Our question: at what share of Si replaced by Ge does the mean nearest-neighbour distance of Si (diamond) reach 2.366 Å, within 0.007 Å? We answer it with PBE calculations in CP2K. Our choice is limited to 0, 25, 62.5, 75 and 100 %. Any other setting is outside what we can compute.

First try: 100 %. This gives 2.500 Å.
The first run sat at the edge of the available settings. Its result was too high, so every remaining candidate lies on one side. We try 75 % and get 2.452 Å.
Fit a straight line to the last two points. The target falls at roughly 30 %. So we run at 25 %, the nearest setting. We get 2.386 Å.
A linear estimate gives about 10 %. We pick 0 %, the closest available setting. The run gives 2.367 Å.
This is within the tolerance, and the search ends. In total we made four runs.

The runs above are summarised below. Read the table from top to bottom to follow the order of work.

| share replaced (%) | mean nearest-neighbour distance (Å) |
|---|---|
| 100 | 2.500 |
| 75 | 2.452 |
| 25 | 2.386 |
| 0 | 2.367 |